Which of 9 crystals of space group P-6m2 has a Fermi velocity of 10.32 ×10⁵ m/s, within 0.30 ×10⁵ m/s? We calculate the Fermi velocity one candidate at a time with WC in FLEUR. These calculations start from structures that had already been relaxed with PBEsol.

For each candidate, the mean atomic mass is known in advance:

| candidate | mean atomic mass (u) |
|---|---|
| ZrMoN2 | 54 |
| InAgAu2 | 154 |
| TiMoN2 | 43 |
| ZrHfN2 | 74 |
| HfMoN2 | 76 |
| Cu2AuSn | 111 |
| TaMoC2 | 75 |
| Fe2GeP | 54 |
| WMoC2 | 76 |

Among crystals of space group P-6m2, a higher mean atomic mass has mostly gone with a higher Fermi velocity in earlier results, and this guides which candidate we try.

1. For TaMoC2, the first crystal calculated, the Fermi velocity is 3.73 ×10⁵ m/s.
2. That's too low, so next is a crystal with a higher mean atomic mass: InAgAu2, at 154 u. It gives 10.38 ×10⁵ m/s.

The result is close enough to 10.32 ×10⁵ m/s, so we have found the crystal we were after.